At which isotropic strain does the energy above the undeformed crystal of Mg2Ge (antifluorite) reach 33 meV/atom, to within 6 meV/atom? We answer this with PBEsol calculations in the unnamed code. The set of possible settings is limited to -5.76, -3.12, -1.25 and -0.76 %.

The search begins with a run at -5.76 %, which gives 126 meV/atom.

The current result is too high. We know that the energy rises as the crystal is deformed further, so we move to -1.25 %, and the value there is 5 meV/atom.

The target lies between the results at -5.76 % and -1.25 %, so we try -3.12 %, which lies between them. It gives 34 meV/atom.

This meets the target of 33 meV/atom within the tolerance, so no further runs are needed. In total the search took three runs.